Which biaxial strain in the (0001) plane puts the strain normal to the plane of VCrTe2Se2 (P-6m2) where I want it

I want to find the biaxial strain in the (0001) plane at which the strain normal to the plane of VCrTe2Se2 (P-6m2) reaches 1.084 %, within 0.300 %, using rev-vdW-DF2 calculations in VASP 6.6.1. My runs have to be done at one of -3, -1.5, +1.5 and +3 %.

First setting tried: +1.5 %. Result: -1.303 %. Result is too low. From physics, a crystal that is stretched in a plane usually gets thinner across it. Next I ran -1.5 %, and it gave 1.091 %.

-1.5 % gives 1.091 % and meets the target of 1.084 %. Total: two runs. I estimate by interpolation that exactly 1.084 % lies at about -1.49 %.